Using r2SCAN in VASP, we search for the biaxial strain in the (001) plane at which the volume per atom of Mg2ZnCdSeS3 (Cm) equals 22.89 Å³ within 0.03 Å³. The available settings are limited to -2.4, -1.2, 0, +1.2 and +2.4 %.

Starting at 0 % gives 23.27 Å³. It is known that stretching a crystal usually gives it more volume. With the value too high, the next setting is -2.4 %, and it gives 22.89 Å³. This is close enough to the target, and the search ends after two runs.